Pressure as a control on the lattice parameter c of BeO (wurtzite)

Goal: a lattice parameter c of 4.304 Å for BeO (wurtzite), within 0.004 Å, by choice of pressure. The runs are done with PBEsol in VASP. The choice of settings is limited to 0, 3, 6 and 12 GPa.

We start at 0 GPa and obtain 4.378 Å. It is known that pressure usually shortens the lattice parameters. The value so far is too high, so the next run uses 3 GPa, with a result of 4.358 Å.

The last two runs define a line that meets the target near 11.1 GPa. Running at 12 GPa, the nearest setting, gives 4.305 Å. The run at 12 GPa gives 4.305 Å and meets the target. In total the search needed three runs.

The table gives each of these runs in the order in which they were carried out.

```
pressure (GPa)  c (Å)
0               4.378
3               4.358
12              4.305
```